At which biaxial strain in the (0001) plane does the mean nearest-neighbour distance of Ga3InTe4 (P3m1) reach 2.6423 Å, within 0.0010 Å? This is answered by calculations with PBE+D3(BJ) in VASP. Calculations are available only at the following settings: -2, -1, 0, +1 and +2 %.

We begin at 0 %, which yields 2.6285 Å. So far the result is too low. It is known that stretching a crystal usually moves its atoms apart. The search therefore continues with +2 %, and the calculation returns 2.6430 Å.

With 2.6430 Å, the run at +2 % meets the target. The answer is therefore +2 %, found after two runs. If the runs are interpolated, the setting for exactly 2.6423 Å comes out at roughly +1.90 %.